This search covers 12 crystals that contain strontium. The goal is a formation energy of −3.20 eV/atom within 0.10 eV/atom, and candidates are calculated one after another using PW91 in SIESTA 5.4.2.

From earlier calculations, the volume per atom of each candidate is already known:

```
candidate,volume per atom (Å³)
Sr3Zn6SbAs5 (P31m),23.9
SrZr2PbO6 (P4/mmm),14.6
SrHf2PbO6 (P4/mmm),14.3
Sr2ZrNbO6 (P4/mmm),14.0
Ba2SrSn3O9 (P4/mmm),14.6
SrLaFeO4 (Cmcm),13.5
SrTi2PbO6 (P4/mmm),12.4
Sr2TiMoS6 (I4/m),21.5
Sr3GaN3 (P6_3/m),19.6
Sr2ZrTiO6 (P4/mmm),13.5
SrZrAl2O6 (P4/mmm),10.3
SrSi2Pb2 (P-3m1),29.7
```

For crystals that contain strontium, previous results indicate that the formation energy mostly rises with the volume per atom: a larger volume per atom tends to mean a higher formation energy. The choice of candidate follows this trend.

The calculation for SrZr2PbO6, our first candidate, returns −3.00 eV/atom. That is above the target, so the next candidate should have a smaller volume per atom: SrLaFeO4, whose volume per atom is 13.5 Å³. It gives −2.69 eV/atom. With SrLaFeO4, the value moved further from the target, which the rule of thumb did not predict. Volume per atom alone is not enough, so we keep searching. To bring the value down toward the target, we try a smaller volume per atom. SrZrAl2O6, at 10.3 Å³, gives −3.17 eV/atom. That result is within the tolerance, so this crystal is the one sought.